Ca3AsBr3 (Pm-3m): share of Ca replaced by Sr required for a target lattice parameter a

The question is at which share of Ca replaced by Sr the lattice parameter a of Ca3AsBr3 (Pm-3m) reaches 6.17 Å, within 0.02 Å. Calculations with PBEsol in Quantum ESPRESSO 7.5 answer it. Calculations are available only at 0, 33.3, 66.7 and 100 %.

The initial run at 33.3 % yields 5.98 Å. This is too low, and a single run does not show which way to go, so a second run is made at 0 %. It gives 5.86 Å.

A linear estimate from the last two runs puts the target near 86 %. The closest setting available is 100 %, which gives 6.18 Å. This falls within the tolerance, which concludes the search.

The table below summarizes every run, arranged in the sequence in which it was performed.

\begin{tabular}{lr}
\hline
share replaced (\%) & a (Å) \\
\hline
33.3 & 5.98 \\
0 & 5.86 \\
100 & 6.18 \\
\hline
\end{tabular}